Task: set the pressure so that the melting point of PbSe (rock salt) is 1329 K, within 6 K. Method: PBEsol. Program: Quantum ESPRESSO 7.5. Melting was simulated with a machine-learned potential, and the result corrected to PBEsol. Runs are possible only at 0, 0.5, 1 and 1.5 GPa.

Start at 0 GPa. The run gives 1274 K. The first run used a setting at one end of the range. Its value was too low. Only settings on one side remain. The next run uses 0.5 GPa. It gives 1326 K. This is within the tolerance. The search ends.